The task is to find, among 13 crystals of space group I4/mmm, a crystal whose electronic permittivity is 2.8, with a tolerance of 0.1. Each candidate is calculated in turn using PBEsol in VASP 6.6.1. The table below lists the minimum direct gap of each candidate, taken from earlier calculations.

| candidate | minimum direct gap (eV) |
|---|---|
| Rb2SnBr4Cl2 | 1.344 |
| K2CaH4 | 3.282 |
| Mg3H2Cl4 | 3.743 |
| Mg2ZnO3 | 3.318 |
| SrLi2Ta2O7 | 2.530 |
| Ag3Cl2F | 1.975 |
| Mg4ZnO5 | 3.606 |
| Li2MgTa2O7 | 2.645 |
| Li3Cl2F | 6.206 |
| Na6SeS2 | 2.212 |
| SrO2 | 2.760 |
| NaAgO | 1.433 |
| Y2TeO2 | 2.223 |

Within crystals of space group I4/mmm, earlier calculations suggest that a larger minimum direct gap usually comes with a lower electronic permittivity. That tendency guides which candidate is tried next. The first candidate is K2CaH4, whose electronic permittivity comes out as 3.0. That is too high, so the next candidate is a crystal with a larger minimum direct gap: Mg2ZnO3, whose minimum direct gap is 3.318 eV. It gives 3.8. Contrary to the rule of thumb, Mg2ZnO3 takes us further from the target. Clearly minimum direct gap is not the only factor, and we continue. Since the value exceeds the target, the next candidate should have a larger minimum direct gap. This is Mg3H2Cl4, at 3.743 eV, which yields 2.8. That matches the target, 2.8, and the search ends here.